## Picking one of the crystals of the CsCl type by its elastic constant C11

We search 9 crystals of the CsCl type for an elastic constant C11 of 169.57 GPa, allowing 10.00 GPa either way. One candidate at a time, the elastic constant C11 is calculated with r2SCAN in VASP.

Here are the values of volume per atom for the candidates, known from earlier calculations.

```
candidate,volume per atom (Å³)
CsBr,40.5
CsCl,35.5
AlIr,13.4
VCr,12.1
GaIr,13.9
FeRh,13.4
GaNi,11.9
CsI,49.1
LuRu,18.3
```

Earlier results show that, for crystals of the CsCl type, the elastic constant C11 is mostly lower where the volume per atom is larger. This is the rule we use to pick candidates. Our first calculation is for CsI, with a result of 24.27 GPa. That is too low, so next we take a crystal with a smaller volume per atom: CsBr, whose volume per atom is 40.5 Å³. It gives 30.73 GPa. We are too low, which points to a crystal with a smaller volume per atom. With 18.3 Å³, LuRu fits, and it gives 237.93 GPa. We are too high, which points to a crystal with a larger volume per atom. With 35.5 Å³, CsCl fits, and it gives 37.49 GPa. After four runs, we have to stop here. The results and the search rule point to a volume per atom somewhere from 18.3 Å³ to 35.5 Å³, and no candidate we have not yet tried lies in that window. The nearest we came was LuRu's value of 237.93 GPa.